Lattice parameter c of SeSI4 (Cmmm) as a function of pressure

The task is to locate the pressure for which the lattice parameter c of SeSI4 (Cmmm) equals 3.8076 Å, with a tolerance of 0.0040 Å. All runs use rev-vdW-DF2 in VASP. Because the runs were restricted to 0, 0.5, 1 and 2 GPa, intermediate settings are not considered here.

For the first run, at 2 GPa, the value obtained is 3.7444 Å. It is known that pressure usually shortens the lattice parameters. With the current value too low, the search therefore continues at 1 GPa, where the result is 3.7852 Å.

From a straight line through the latest two points, the target is expected at about 0.45 GPa. The next run therefore uses 0.5 GPa, the closest available setting, and yields 3.8077 Å. The result is close enough to the target value of 3.8076 Å, so the search ends after three runs.